# The band gap of crystals of three elements: a targeted search

The question is which of 12 crystals of three elements has a band gap of 3.13 eV, within 0.20 eV. We calculate the band gap for one candidate at a time, with G0W0@PBEsol in VASP 6.6.1. All structures come from a preceding relaxation carried out with PBEsol. Each candidate is listed below with its mean atomic mass, which is known in advance.

| candidate | mean atomic mass (u) |
|---|---|
| TiGeO3 (cubic perovskite) | 34 |
| AlInP2 (P3m1) | 51 |
| BeSO4 (I-4) | 18 |
| GaAlAs2 (P-4m2) | 62 |
| GaAlN2 (R-3m) | 31 |
| BC2N (P222_1) | 12 |
| NbFeSb (half-Heusler) | 90 |
| B2SbAs (P-4m2) | 55 |
| CdZnS2 (P3m1) | 60 |
| YNiBi (half-Heusler) | 119 |
| ZrHfO4 (I4_1/a) | 56 |
| LiPN2 (I-42d) | 16 |

Among crystals of three elements, a higher mean atomic mass mostly goes with a smaller band gap, as earlier results show. We use this to choose which candidate to calculate.

1. The first calculation, for GaAlN2, gives 3.72 eV.
2. The value exceeds the target. A candidate with a higher mean atomic mass is AlInP2 (51 u), and its result is 2.07 eV.
3. From a linear estimate through the two most recent results, the target should lie at a mean atomic mass of about 38 u. The next candidate is TiGeO3, with 34 u, and it gives 3.24 eV.

Hence this crystal is the one we set out to find, and the search ends.